This search looks for the pressure that brings the density of TiSnPb2O6 (P4/mmm) to 8.694 g/cm³, with a tolerance of 0.040 g/cm³, using PET-OMat-S calculations run in UPET. We were able to run the calculations at 0, 5, 10 and 15 GPa, and at no other settings.

At 0 GPa, the starting point, the result is 8.451 g/cm³. With the value too low, the choice of the next setting follows from the fact that pressure raises the density. Accordingly, 5 GPa is tried next, and it yields 8.707 g/cm³. This is within the tolerance of the target, so the search ends here. For reference, interpolation between the runs gives about 4.75 GPa as the setting for exactly 8.694 g/cm³.